### Locating the biaxial strain in the (001) plane at which In6AsP5 (C222) reached the desired maximum zone-centre phonon frequency without LO shift

In this section, the biaxial strain in the (001) plane was sought at which the maximum zone-centre phonon frequency without LO shift of In6AsP5 (C222) reached 347 cm⁻¹ to within 1 cm⁻¹. The runs were made with GFN1-xTB in tblite 0.8.0. No settings other than -2.4, -1.6, -0.8 and 0 % could be used for the runs.

The first run, at 0 %, gave 343 cm⁻¹.

A value that was too low came from the first run, which had used the outermost setting. This left settings on a single side, and the run with -0.8 % that came next gave 347 cm⁻¹. Since the value was within the tolerance, the search concluded, having required two runs in all.